A target Fermi velocity among crystals of space group Cmmm that contain copper

Among 10 crystals of space group Cmmm that contain copper, which has a Fermi velocity of 2.6 ×10⁵ m/s? We accept a deviation of 0.3 ×10⁵ m/s. The Fermi velocity comes from PBEsol calculations in GPAW, one candidate at a time.

Earlier calculations give the mean nearest-neighbour distance of each candidate:

| candidate | mean nearest-neighbour distance (Å) |
|---|---|
| CuRu | 2.55 |
| InCu2Sn | 2.86 |
| CoCu | 2.41 |
| Cu3Rh | 2.57 |
| Cu3Ag | 2.62 |
| Cu2SnSb | 2.90 |
| CuRh | 2.55 |
| Co2NiCu | 2.43 |
| Ti2AlCu | 2.67 |
| CuPd3 | 2.68 |

Earlier results for crystals of space group Cmmm that contain copper link the two properties: a larger mean nearest-neighbour distance usually means a higher Fermi velocity. We use this to choose.

Starting with CuRu, we obtain 3.5 ×10⁵ m/s. The result exceeds the target, so a smaller mean nearest-neighbour distance is needed. Co2NiCu has 2.43 Å and gives 2.6 ×10⁵ m/s. This is the crystal we looked for.